The search covers 13 crystals that contain aluminium. Sought: a band gap of 1.806 eV within 0.100 eV, calculated with PBEsol in FLEUR, one candidate per run. The structures used here were first relaxed with PBE. Each candidate's mean atomic mass is already available:

| candidate | mean atomic mass (u) |
|---|---|
| MnAlInCo (Imma) | 63.92 |
| K2NaAlF6 (Fm-3m) | 24.22 |
| ScAl5N6 (R32) | 21.99 |
| AlIn2N3 (Cmc2_1) | 49.77 |
| Al4NiCu (P4/mmm) | 38.36 |
| HfAl (WC type) | 102.74 |
| AlGaSe3 (R32) | 66.72 |
| Al3As2P (Cmc2_1) | 43.63 |
| AlAg (R-3m) | 67.43 |
| YAlO3 (I4/mcm) | 32.78 |
| Sc2Al3BiO9 (Cmmm) | 34.92 |
| ScAlBi2 (R3m) | 122.47 |
| AlNi3 (Fm-3m) | 50.77 |

For crystals that contain aluminium, mean atomic mass and band gap have mostly moved in opposite directions in earlier results: a higher mean atomic mass, a smaller band gap. Candidates are picked accordingly. First candidate: Al4NiCu, with a band gap of 0.000 eV. Being below the target, this result points to a crystal with a lower mean atomic mass. ScAl5N6, whose mean atomic mass is 21.99 u, gives 2.673 eV. A straight line through the last two results puts the target at a mean atomic mass of about 27.30 u. Nearest among those left: K2NaAlF6 (24.22 u), giving 6.711 eV. Contrary to the expected trend, K2NaAlF6 ends up further from the target. The mean atomic mass does not account for everything. A higher mean atomic mass should lower the result. Candidate Sc2Al3BiO9 (34.92 u) gives 1.859 eV. That matches the target within tolerance. The search ends with this crystal.